### Density of SrTiO3 (cubic perovskite) and the pressure required for a given value

Calculations with PBEsol in VASP are carried out at several values of the pressure until the density of SrTiO3 (cubic perovskite) lies within 0.02 g/cm³ of 5.28 g/cm³. Only the settings 0, 5, 10 and 20 GPa may be used for the runs.

The first calculation, at 0 GPa, yields 5.15 g/cm³. The value so far is too low. Since pressure raises the density, the next setting is 10 GPa, which gives 5.41 g/cm³. From the last two runs, a linear estimate puts the target at about 5.0 GPa. At 5 GPa, the nearest setting to this, the result is 5.29 g/cm³. That result lies within the tolerance, and the search is complete.

Table of runs, in order of execution:

| pressure (GPa) | density (g/cm³) |
|---|---|
| 0 | 5.15 |
| 10 | 5.41 |
| 5 | 5.29 |